You wanted to know at which biaxial strain in the (001) plane Ta3NbC4 (Pm-3m) has a volume per atom of 11.588 Å³, to within 0.020 Å³. I ran SevenNet-l3i5 in SevenNet at several settings to find out. Keep in mind that the calculations can only be done at 0, +0.8, +1.6 and +2.4 %.

The first run, at +0.8 %, gave 11.432 Å³.

With the current value too low, and given that stretching a crystal usually gives it more volume, the sensible next step was +2.4 %. It produced 11.723 Å³.

A linear estimate from the last two runs gives about +1.66 %. Running at +1.6 %, the nearest setting available, gave 11.576 Å³.

That was close enough, so the search ended after three runs.